For RbAuSe (Cmcm), I searched for the biaxial strain in the (001) plane that sets its mean nearest-neighbour distance to 2.797 Å, within 0.001 Å, using r2SCAN in VASP. I could only run the calculations at 0, +1.5, +3 and +4.5 %, so the answer has to come from those settings.

I started at +3 % and got 2.807 Å.
So far the value was too high. It is well established that stretching a crystal usually moves its atoms apart, so the next setting to try was +1.5 %, and it gave 2.798 Å.
This falls within the tolerance, and I stopped there.